**Data on Ca (fcc): pressure and the resulting Fermi velocity**

Runs with PBE in Quantum ESPRESSO are used to find the pressure at which Ca (fcc) has a Fermi velocity of 3.476 ×10⁵ m/s, to within 0.040 ×10⁵ m/s. Calculations are available only at the following settings: 0, 1, 2 and 4 GPa.

Starting at 1 GPa, the result is 3.609 ×10⁵ m/s. The value is too high. As a single run gives no direction, a second is made at 0 GPa, giving 3.847 ×10⁵ m/s. A linear estimate based on the last two runs gives about 1.6 GPa. Taking the nearest available setting, 2 GPa, the result is 3.394 ×10⁵ m/s. No setting meets the tolerance. The neighbouring settings 1 GPa and 2 GPa give results on either side of the target of 3.476 ×10⁵ m/s, but neither is close enough. The nearer is 2 GPa, at 3.394 ×10⁵ m/s, and linear interpolation between the two places the target at about 1.6 GPa.